Biaxial strain in the (100) plane as a control of the volume per atom in Mg2Zn2SeS3 (Amm2)

For Mg2Zn2SeS3 (Amm2), we seek the biaxial strain in the (100) plane giving a volume per atom of 21.628 Å³, with a tolerance of 0.050 Å³, from PET-OMat-S+D3(BJ) calculations carried out in UPET 0.3.1. Calculations are available only at -2, -1, 0, +1 and +2 %.

The calculation at -1 %, the starting point, gives 21.401 Å³. The value so far is too low. Since stretching a crystal usually gives it more volume, the next run used 0 %, which gave 21.651 Å³. This value falls within the tolerance, and no further runs are needed. An interpolation between the runs puts the setting for exactly 21.628 Å³ at about -0.09 %.